**Which pressure gives K2LuAgCl6 (Fm-3m) the required density**

We search for the pressure that brings the density of K2LuAgCl6 (Fm-3m) to 3.65 g/cm³ within 0.02 g/cm³, using r2SCAN in the unnamed code. We can run calculations only at 0, 1, 2 and 4 GPa.

A first calculation at 1 GPa returns 3.40 g/cm³.

The current result is too low, and pressure raises the density. The search therefore tries 4 GPa next and obtains 3.65 g/cm³.

This lies within the tolerance around the target of 3.65 g/cm³, so the search stops after two runs.